The question is which of 9 crystals of space group R-3m that contain oxygen has a formation energy of -2.063 eV/atom, within 0.050 eV/atom. I calculate the formation energy for one candidate at a time with MACE-MPA-0+D3(BJ) in MACE. The table lists the known mean atomic mass of each candidate.

| candidate | mean atomic mass (u) |
|---|---|
| Pb4BiSb3O14 | 73.96 |
| TiRuBi2O6 | 66.29 |
| Cs2HgS2O6 | 56.96 |
| Ba2MgB2O6 | 37.87 |
| Zr4BiSb3O14 | 52.87 |
| Cs2ZnS2O6 | 44.66 |
| NaTlO2 | 64.84 |
| Si4BiSb3O14 | 41.39 |
| Cs2CdS2O6 | 48.94 |

In earlier results for crystals of space group R-3m that contain oxygen, the ones with a higher mean atomic mass have mostly shown a higher formation energy. This guides which candidate I try next.

1. I begin with Cs2CdS2O6 and obtain a formation energy of -1.740 eV/atom.
2. With the result above the target, I go to a lower mean atomic mass and calculate Si4BiSb3O14 (41.39 u). It gives -2.085 eV/atom.

With this crystal the target is met, and I end the search after two runs.